We looked among 14 crystals of space group P3m1 that contain carbon for one whose density came to 7.620 g/cm³, within 0.300 g/cm³, calculating one candidate after another with r2SCAN in VASP. Each candidate's mean atomic mass was already available and is listed below.

```
candidate,mean atomic mass (u)
NbWSi3C5,42
Ti3Ta3Al2C4,66
WMoC2,76
NbCrSi3C5,29
Si7C,26
HfW2CN2,98
HfW2Mo3C6,76
HfTi3Al2C2,50
TiTa7Al2C6,90
Nb2CN,53
NbMoSi3C5,33
HfTaNbC3,81
TiWSi2C4,42
Si3GeC2,30
```

Among crystals of space group P3m1 that contain carbon, a higher mean atomic mass had mostly gone together with a higher density in earlier results. The search made use of this.

Si7C was calculated first. Its density came to 2.461 g/cm³. With the result too low, the next pick was Ti3Ta3Al2C4, whose mean atomic mass was higher at 66 u. It gave 8.403 g/cm³. The last two points, on a straight line, placed the target at a mean atomic mass of about 61 u. Among those left, Nb2CN with 53 u came closest. Its result was 6.338 g/cm³. That was where the search stopped. Both the earlier results and the guiding rule pointed to a mean atomic mass between 53 u and 66 u, but none of the remaining candidates sat in that window. Ti3Ta3Al2C4 had come closest, at 8.403 g/cm³.